This search looks for the strain along [010] under uniaxial stress that gives SnSiO4 (P2) a volume per atom of 13.808 Å³, to within 0.020 Å³. Each run is a PBEsol calculation in VASP 6.6.1. Runs can be made at -2, -1, 0, +1 and +2 % only.

A first calculation at 0 % yields 13.988 Å³. So far the value was too high. The search moved to −2 % because stretching a crystal usually gives it more volume. This run gave 13.817 Å³. This is within the tolerance, and the search ended.